**The pressure that gives BaSn2AsP (P4mm) a chosen volume per atom**

At which pressure does the volume per atom of BaSn2AsP (P4mm) reach 28.9 Å³? A deviation of 0.2 Å³ is allowed. The runs use PBEsol in VASP. The settings at which a calculation may be performed are restricted to 0, 1.5, 3 and 6 GPa.

The first result is 33.1 Å³. It comes from the run at 0 GPa. So far the result was too high. It is known that pressure lowers the volume per atom. That pointed to 3 GPa as the next setting. The run gave 30.7 Å³. A linear estimate from the last two runs points to about 5.2 GPa. The run at 6 GPa is the nearest possible. Its value is 29.0 Å³. The target is met within the tolerance. That ends the search after three runs.